Runs with PET-OMAD-S in UPET 0.3.1 are used to find the pressure at which the Young's modulus of NbAlRu2 (Heusler) equals 339.16 GPa within 2.00 GPa. Calculations are available only at the following settings: 0, 3, 6, 9 and 12 GPa.

At 0 GPa, the result is 319.07 GPa. Starting at an extreme setting gave a value below the target. The remaining candidates therefore all lie on one side, and 6 GPa is tried next. The result is 343.65 GPa. The runs at 0 GPa and 6 GPa lie on either side of the target. At 3 GPa, in between, we obtain 331.40 GPa. Between the neighbouring settings 3 GPa and 6 GPa the result passes the target value of 339.16 GPa, but neither lies within the tolerance. The best available setting is 6 GPa, which gives 343.65 GPa. Interpolating linearly puts the target at about 4.9 GPa.